Goal: find the share of Sc replaced by Y at which Sc3AlInN5 (Imm2) has a mean nearest-neighbour distance of 2.208 Å (±0.006 Å). All runs used SevenNet-l3i5 in SevenNet. Runs are only available at 0, 33.3, 66.7 and 100 %.

At 0 % the result is 2.189 Å. The value from the first run, at the edge of the available settings, is too low. That leaves one direction only, and 33.3 % gives 2.209 Å. That is close enough, so the search stops after two runs.